We want to know at which share of Ga replaced by In the formation energy of AlGa4AsP4 (Cm) comes to -0.3679 eV/atom, allowing 0.0080 eV/atom either way. PBEsol calculations in VASP 6.6.1 will tell us. The available runs cover 0, 25, 50, 75 and 100 %, and no other settings.

The calculation at 50 % comes out at -0.3240 eV/atom. We are above the target. To find out which direction helps, we run at 100 % as well, which gives -0.2606 eV/atom.

A straight line through the last two runs reaches the target at about 15 %. The nearest available setting is 25 %, which gives -0.3678 eV/atom. That meets the target of -0.3679 eV/atom within the tolerance, and the search ends.

Here are all of these runs together, in the order we carried them out.

```
share replaced (%)	formation energy (eV/atom)
50	-0.3240
100	-0.2606
25	-0.3678
```